### Matching a wanted net spin moment per atom among films that contain manganese

Among 11 films that contain manganese, one is sought whose net spin moment per atom is 1.4 μB, within 0.1 μB. Each candidate is calculated in turn, using r2SCAN in the unnamed code. Before these calculations, the structures were relaxed with PBE.

For each candidate, the density of states near the Fermi level is already known from earlier calculations. The following table gives these values.

```
candidate,crystal structure,film,DOS within 0.2 eV of the Fermi level (states/eV per atom)
MnFe3(010),Cmmm,6.0 Å,1.014
Mn4Al2SbAs(100),–,"10 Å, As at the surface",0.597
NbMnGe2Pb2(100),–,"8 Å, Pb at the surface",0.730
MnCuAs(010),Pnma,7.4 Å,0.572
MnFe6Co(010),–,"8 Å, Mn at the surface",0.761
Mn4Al2BiSb(100),–,"10 Å, Bi at the surface",0.620
Mn2AlAs(100),P2_1,14.1 Å,0.508
MnZnPd4(010),P2_1/m,8.3 Å,0.288
MnFeCo5(100),–,"8 Å, Mn at the surface",0.674
Mn2WB4(010),Immm,4.6 Å,0.507
MnCo2Pd(110),P4mm,7.8 Å,0.603
```

Earlier results for films that contain manganese show that those with a higher density of states near the Fermi level mostly have a larger net spin moment per atom. This guides the choice. The first calculation is for MnCo2Pd(110). Its net spin moment per atom is 2.1 μB. The value is too high. So the search moves to a lower density of states near the Fermi level. The next candidate is Mn2AlAs(100) (0.508 states/eV per atom), which gives 1.4 μB. This crystal is the one sought. The search took two runs.